# Among crystals of space group Pm, one crystal with the wanted effective electron mass

Calculations with mBJ in VASP are used to identify which of 10 crystals of space group Pm reaches an effective electron mass of 0.257 mₑ, within 0.030 mₑ. The candidates are treated one at a time. Relaxation of the crystal structures preceded these calculations and was carried out with PBE.

For each candidate, the band gap is already known from previous calculations:

```
candidate     band gap (eV)
Cd5HgTe2SeS3            1.2
Mg3Zn4CdTe8             2.3
AlGa2BAs4               1.1
Ga4SbAs2P               0.5
AlGa3In2N6              1.5
YAl2InN4                2.2
ScAlGa2As4              1.4
ZrSi2GeO8               2.7
HfSi4GeN8               3.8
Hf2Si3GeN8              3.2
```

Earlier results for crystals of space group Pm show that those with a larger band gap mostly also have a larger effective electron mass, and this guides the choice among the candidates. For Hf2Si3GeN8, the first crystal examined, the result is 0.833 mₑ. The last result lies above the target, which points to a crystal with a smaller band gap. Cd5HgTe2SeS3, at 1.2 eV, produces 0.173 mₑ. Linear estimation gives a band gap of about 1.5 eV for the target. Among the candidates left, AlGa3In2N6 lies nearest at 1.5 eV, and its result is 0.193 mₑ. Too low, then. Moving to a larger band gap leads to YAl2InN4 (2.2 eV), for which the calculation returns 0.286 mₑ. This crystal fulfils the requirement, and no further candidates need to be examined.